### Adjusting the strain along [001] under uniaxial stress to set the band gap of MgZnO2 (Pmmn)

For MgZnO2 (Pmmn), the question is which strain along [001] under uniaxial stress brings the band gap to 2.597 eV, within 0.020 eV. Runs with r2SCAN+rVV10 in VASP settle it. The geometry of each crystal comes from an earlier relaxation with r2SCAN, which is a different method from the one used here. Calculations are available only at the following settings: 0, +1.2, +2.4 and +3.6 %.

At 0 %, the starting point, the result is 2.718 eV. A value that is too high at the very edge of the range leaves only one side to search. Of the settings on that side, +1.2 % comes next. It gives 2.644 eV. Drawing a straight line through the last two results, we expect the target at about +2.0 %. The closest setting we can use is +2.4 %. It gives 2.569 eV. The available settings do not allow the target of 2.597 eV to be met within the tolerance. The two neighbouring settings +1.2 % and +2.4 % bracket it, and +2.4 % comes nearer, with 2.569 eV. A straight line between their results meets the target at about +2.0 %.